Target: a mean nearest-neighbour distance of 2.39 Å for Ag2GeS3 (Cmc2_1), tolerance 0.01 Å. Variable: share of Ag replaced by Na. Calculations: PBE in GPAW. Calculations can be carried out for 0, 25, 50, 75 and 100 % only, and at no other setting.

A first calculation at 0 % returns 2.34 Å.

First run at an extreme setting: value too low. Remaining settings are all on one side. Next run: 50 %, result 2.37 Å.

A straight line through the last two runs reaches the target at about 83 %. The nearest available setting is 75 %, which gives 2.39 Å.

The result meets the target of 2.39 Å within tolerance. The search ends after three runs.